**Finding a crystal with a chosen net spin moment per atom among films that contain tantalum**

We have 12 films that contain tantalum. We want one with a net spin moment per atom of 0.108 μB, give or take 0.020 μB. Each candidate is calculated in turn with PBEsol in VASP. The following table lists the mean nearest-neighbour distance of the candidates. All values come from earlier calculations.

```
candidate        crystal structure                     film  mean nearest-neighbour distance (Å)
TaNi2Si3(111)                    –  12 Å, Ta at the surface                               2.3305
Ta5Co9Ag6(0001)                  –  10 Å, Ag at the surface                               2.4489
TaVO4(100)                   I-4m2                    5.8 Å                               1.8937
TaFeO4(001)                 P2_1/c                   10.2 Å                               1.9124
Ta5Al6Co9(0001)                  –  10 Å, Al at the surface                               2.4659
TiTaSiGe(11-20)                  –   7 Å, Ge at the surface                               2.4988
Ta3Fe(001)                       –  13 Å, Fe at the surface                               2.6892
ErTaO4(100)                  I-4m2                    4.0 Å                               1.9546
TiTaAl3Co(010)                Amm2                    7.5 Å                               2.5231
Ta3Mo2N5(10-10)                  –   8 Å, Mo at the surface                               2.0549
TiTaCoRu(110)                 P4mm                    6.4 Å                               2.5514
Ta2CoMo(110)               Heusler                    6.6 Å                               2.6221
```

We know something from earlier results. In films that contain tantalum, the net spin moment per atom is mostly smaller when the mean nearest-neighbour distance is larger. The search uses this. The search begins with TiTaSiGe(11-20), which gives 0.019 μB. Below the target, so we move to a smaller mean nearest-neighbour distance. Ta5Co9Ag6(0001) (2.4489 Å) yields 0.095 μB. This is the crystal we were looking for. Its result matches the target, 0.108 μB.